Calculations with PET-OMat-S in UPET 0.3.1 are used to determine the thickness of a film with (110) faces at which the mean nearest-neighbour distance of GaAs (zinc blende) comes to 2.476 Å, within a tolerance of 0.001 Å. The calculations, however, can only be carried out at 4, 10, 16 and 22 Å, and at no other settings.

The first run, at 22 Å, gives 2.482 Å.

The first run already used a setting at one end of the available range, and its value came out too high. Only settings on one side of it are therefore left to try, so the search moves on to 10 Å, which gives 2.476 Å.

This lies within the tolerance of the target, so the search ends here.